Here we search for the share of S replaced by Se that gives MgZn2CdS4 (P3m1) a lattice parameter c of 13.5393 Å, within 0.0200 Å, using PBEsol in VASP. The choice is limited to 0, 33.3, 66.7, 91.7 and 100 %, the only settings at which runs can be made.

The first run, at 33.3 %, gives 13.1031 Å. The value is too low. With only one run we cannot yet tell which direction raises it, so a second run follows at 91.7 %: 13.5043 Å. From the last two runs, a linear estimate puts the target at about 96.8 %. At 100 %, the nearest available setting, the result is 13.5505 Å. That is close enough to the target of 13.5393 Å, and we are done after three runs.